Finding the biaxial strain in the (0001) plane that gives InAlSb2 (P3m1) the wanted density

At which biaxial strain in the (0001) plane does the density of InAlSb2 (P3m1) reach 5.10 g/cm³, within 0.01 g/cm³? To answer this, we ran PBEsol calculations in VASP. We only have calculations at -1, -0.5, 0, +0.5 and +1 %, so those are the settings to choose from.

The first run, at -0.5 %, gives 5.06 g/cm³.
The value so far is too low. Since stretching a crystal usually lowers its density, the next setting to try is -1 %, which gives 5.10 g/cm³.
It is within the tolerance, so the search is done after two runs.